Task: set the biaxial strain in the (11-20) plane so that the maximum zone-centre phonon frequency without LO shift of HfSiC2 (P3m1) is 854.8 cm⁻¹, within 1.0 cm⁻¹. Method: PBE. Program: the unnamed code. Only the settings -1.5, -1, -0.5 and 0 % can be computed.

Run 1 is at -0.5 %. It gives 845.9 cm⁻¹.

The value is too low. One run does not show the direction. A second run at 0 % gives 837.0 cm⁻¹.

The last two runs define a straight line. It meets the target near -1.00 %. The closest setting is -1 %, which gives 854.3 cm⁻¹.

The setting -1 % gives 854.3 cm⁻¹, which meets the target. The search used three runs.